Screening of crystals of space group I4mm for effective electron mass

Which of 14 crystals of space group I4mm has an effective electron mass of 0.584 mₑ, within 0.030 mₑ? To answer this, the effective electron mass is calculated for one candidate at a time with PBE in VASP 6.6.1.

Known from earlier calculations, the band gap of the candidates is as follows.

```
candidate    band gap (eV)
ZnPb4Se4S             0.44
YMgGaO4               3.01
BaLaScO4              3.04
TaNbO5                1.32
Ca4SbPO               1.17
SrScGaO4              3.08
TaSbO5                1.68
BaLaInO4              2.91
SrLi2TaNbO7           1.61
KLi2AuO2              2.69
YScAlN3               0.44
BaSrZr2O6             3.25
Sr4H4BrCl3            4.08
Ge5Te2SeS2            0.37
```

Earlier results for crystals of space group I4mm show that those with a larger band gap mostly have a larger effective electron mass, and this guides the choice. As a starting point, YMgGaO4 is calculated, giving an effective electron mass of 0.338 mₑ. The value is below the target. Moving to a larger band gap, the search turns to Sr4H4BrCl3 (4.08 eV), which gives 0.575 mₑ. Since its value falls within the tolerance, this crystal is the one sought.